## Searching among crystals that contain ruthenium for a target density

We want a crystal with a density of 6.99 g/cm³, within 0.20 g/cm³, from a list of 12 crystals that contain ruthenium. Method: MACE-MPA-0, program: MACE, one candidate per run.

Here is the mean atomic mass for every candidate, known before the search:

<table>
<tr><th>candidate</th><th>structure</th><th>mean atomic mass (u)</th></tr>
<tr><td>NbRu3</td><td>Cu3Au type</td><td>99.03</td></tr>
<tr><td>TaNbCoRu5</td><td>Immm</td><td>104.77</td></tr>
<tr><td>Zn2RhRu</td><td>Heusler</td><td>83.69</td></tr>
<tr><td>TiIr2RuO8</td><td>Pmmm</td><td>55.11</td></tr>
<tr><td>Al2CoRu</td><td>I4mm</td><td>53.49</td></tr>
<tr><td>Ru6Si2Ge</td><td>P-62m</td><td>81.69</td></tr>
<tr><td>NbRuCN</td><td>P3m1</td><td>55.00</td></tr>
<tr><td>Ba2VRuO6</td><td>P4/mmm</td><td>52.27</td></tr>
<tr><td>AlAgRhRu</td><td>F-43m</td><td>84.71</td></tr>
<tr><td>NiPdRu6Si4</td><td>Pm</td><td>73.66</td></tr>
<tr><td>Ga2Ru</td><td>Fddd</td><td>80.17</td></tr>
<tr><td>Al2NiRu</td><td>Heusler</td><td>53.43</td></tr>
</table>

Earlier work on crystals that contain ruthenium suggests a rule of thumb: where the mean atomic mass is higher, the density is mostly higher too. We follow it here.

Ru6Si2Ge goes first and gives 9.75 g/cm³. The last result is above the target, so the search moves to a lower mean atomic mass. Al2NiRu, with 53.43 u, gives 6.95 g/cm³. So this crystal is the one the search was after. Done after two runs.